**Finding a target mean nearest-neighbour distance among crystals of four elements**

Calculations with PBEsol in the unnamed plane-wave code are used to identify which of 10 crystals of four elements has a mean nearest-neighbour distance of 2.5792 Å, to within 0.0200 Å. They are done one candidate at a time.

The candidates and their known mean atomic mass are as follows.

| candidate | mean atomic mass (u) |
|---|---|
| Zr2TaCo2Si3 (Cmc2_1) | 70.7 |
| LiTaGaP3 (Ama2) | 58.4 |
| Mn3Fe6SiGe2 (Immm) | 56.1 |
| La4Mn3FeSi4 (I-42m) | 74.1 |
| Ta5V2SiC6 (R3m) | 79.1 |
| Ca2GaOsO6 (Fm-3m) | 43.6 |
| CaZn5Cd2O8 (P3m1) | 45.0 |
| LiAl3Ag2Te6 (P31m) | 89.1 |
| AlGa5As3N3 (Pm) | 53.5 |
| Lu2AlGaB8 (Amm2) | 44.4 |

Since earlier results for crystals of four elements show that a higher mean atomic mass mostly comes with a larger mean nearest-neighbour distance, the candidates are chosen with this in mind.

For Mn3Fe6SiGe2, taken first, the result is 2.3937 Å.

Since the value lies below the target, La4Mn3FeSi4 follows, with its higher mean atomic mass of 74.1 u. It yields 2.5686 Å.

With this value the target of 2.5792 Å is met within the tolerance, and this crystal is taken as the one sought.